### Searching among crystals that contain oxygen for a crystal with a chosen minimum direct gap

Which of 9 crystals that contain oxygen has a minimum direct gap of 1.416 eV, to within 0.080 eV? The minimum direct gap is calculated for one candidate after another with PBE in Quantum ESPRESSO. Earlier calculations already provide formation energy for all candidates, summarised in this table.

| candidate | formation energy (eV/atom) |
|---|---|
| Li2NbOF5 (P3_1) | -3.0433 |
| HfAg2WO6 (C2) | -1.8888 |
| BaHf2SnO6 (Amm2) | -2.8880 |
| HfTiO4 (P-42_1m) | -3.2553 |
| PbZrO3 (Amm2) | -2.4830 |
| LaSbO4 (Cmc2_1) | -2.2811 |
| Ba2LaNbO6 (C2/m) | -3.0199 |
| Mg3ZnO4 (Pm-3m) | -2.3405 |
| CuBiSeO (P4/nmm) | -0.6398 |

Guiding the choice is a rule from earlier results for crystals that contain oxygen: as formation energy rises, minimum direct gap mostly falls. The search begins with Mg3ZnO4, which gives 3.204 eV. Since the result is above the target, CuBiSeO is chosen next for its higher formation energy of -0.6398 eV/atom. Its result is 0.291 eV. Since the result is too low, HfAg2WO6 is chosen next for its lower formation energy of -1.8888 eV/atom, and it gives 1.404 eV. With this result the crystal that was looked for has been found.